The uniaxial stress of TaVMoO8 (Cm) is to reach 2.314 GPa, within 0.300 GPa, by choice of the strain along [001] under uniaxial stress. Runs use PBEsol in the unnamed code. The available settings are limited to -2, -1, +1 and +2 %.

The first run, at −1 %, gives −1.334 GPa. The value so far is too low. Since more stretching needs more tensile stress, the next run uses +2 %, which gives 2.239 GPa. That is close enough to the target, so the search stops here.